We search 10 crystals of four elements for one with an effective electron mass of 0.46 mₑ, within 0.02 mₑ, computing candidates one by one with LAK in VASP.

From earlier calculations, the band gap of every candidate is already known:

| candidate | band gap (eV) |
|---|---|
| Ba2WTeO8 (I-4) | 3.941 |
| InAgSeS (I2_12_12_1) | 0.947 |
| BaZnPF (P4/nmm) | 1.079 |
| LuScIn2N4 (Cm) | 1.875 |
| Ga4Sb2AsP (P-42m) | 0.415 |
| ZrHfGe2O6 (Pmm2) | 1.840 |
| KHf2BiO6 (I-42m) | 2.821 |
| In4SbAsP2 (P-42m) | 0.342 |
| LaHfNO2 (Pmma) | 1.800 |
| SrCaAsI (Pmm2) | 1.078 |

The choice is guided by earlier results for crystals of four elements: where the band gap is larger, the effective electron mass is mostly larger as well.

For In4SbAsP2, the first candidate, the result is 0.04 mₑ. Below target, so we choose a larger band gap. LuScIn2N4 (1.875 eV) gives 0.18 mₑ. With the result too low, we turn to KHf2BiO6, which has a larger band gap (2.821 eV). Result: 0.47 mₑ. With this result, the crystal that was looked for is found after three runs.